# Finding the thickness of a film with (11-20) faces at which AlGaPN (P3m1) reaches a target surface energy

This section seeks the thickness of a film with (11-20) faces that brings the surface energy of AlGaPN (P3m1) to 0.26 J/m², within 0.02 J/m². The calculations are done with PBE in Quantum ESPRESSO. Only the settings 5.3, 7.1, 8.9 and 10.6 Å were available for the runs.

The first run, at 8.9 Å, gives 0.34 J/m². This is too high, and a single run does not show which way to go, so a second run is made at 7.1 Å. It gives 0.37 J/m². Moving away from the target means the other side must be tried, so a run is made at 10.6 Å, which yields 0.26 J/m². Since this result is close enough to the target of 0.26 J/m², the search ends.

Gathered here, in order of execution, are all the runs discussed in the preceding paragraphs.

\begin{tabular}{lr}
\hline
thickness (Å) & surface energy (J/m²) \\
\hline
8.9 & 0.34 \\
7.1 & 0.37 \\
10.6 & 0.26 \\
\hline
\end{tabular}